Lattice parameter a of GaFe2 (P6/mmm) as a function of pressure

The aim is to find the pressure at which GaFe2 (P6/mmm) has a lattice parameter a of 4.020 Å, within 0.004 Å. Method: PBEsol in VASP. Calculations can be done at 0, 3, 6, 9 and 12 GPa and at no other setting.

Starting at 0 GPa gives 4.042 Å. The current value is too high. It is known that pressure usually shortens the lattice parameters. This points to 6 GPa, and the run there gives 3.998 Å.

A straight line through the last two runs reaches the target at about 3.0 GPa. The nearest available setting is 3 GPa, which gives 4.019 Å. The result lies within the tolerance, so no further run is needed.